The search covers 14 crystals that contain nitrogen and seeks a band gap of 0.4 eV, within 0.1 eV. Each step is one WC calculation in GPAW 26.7.0. The crystal structures were relaxed beforehand with PBEsol. The mean atomic mass of each candidate is already known:

| candidate | mean atomic mass (u) |
|---|---|
| GaB3SbN3 (R3m) | 33.2 |
| Ta2Nb2CrN5 (P-6m2) | 67.0 |
| Sc2AlN3 (Immm) | 26.5 |
| ScGaN2 (P3m1) | 35.7 |
| GaB2SbN2 (P3m1) | 40.2 |
| NaNO2 (Imm2) | 17.2 |
| Al2GaN3 (P3m1) | 27.6 |
| YGaN2 (P-4m2) | 46.7 |
| WMoN (I4_1md) | 97.9 |
| Ga3SbPN (P3m1) | 62.7 |
| Ga2AsN (F-43m) | 57.1 |
| Al2GaInN4 (P-42m) | 36.8 |
| SiGe5N8 (I-4) | 35.9 |
| Sc4AlGaN6 (C2/m) | 30.0 |

In earlier results for crystals that contain nitrogen, mean atomic masses and band gaps mostly move in opposite directions. A higher mean atomic mass thus suggests a smaller band gap.

Sc4AlGaN6 is calculated first and gives 0.6 eV. Too high, so next a crystal with a higher mean atomic mass: GaB3SbN3, at 33.2 u. It gives 2.9 eV. GaB3SbN3 does not follow the guide, as its result moved away from the target. So more than mean atomic mass matters, and the search continues. To lower the result, the next crystal has a higher mean atomic mass: Ta2Nb2CrN5, 67.0 u, giving 0.0 eV. A straight line through the last two results puts the target at a mean atomic mass of about 62.3 u. Of those left, Ga3SbPN (62.7 u) is nearest and gives 0.0 eV. The value falls short of the target, so the choice moves to a lower mean atomic mass. Ga2AsN (57.1 u) gives 0.0 eV. Since the value is too low, the next candidate has a lower mean atomic mass: YGaN2, with 46.7 u. Result: 0.4 eV. YGaN2 meets the target of 0.4 eV with 0.4 eV, after six runs.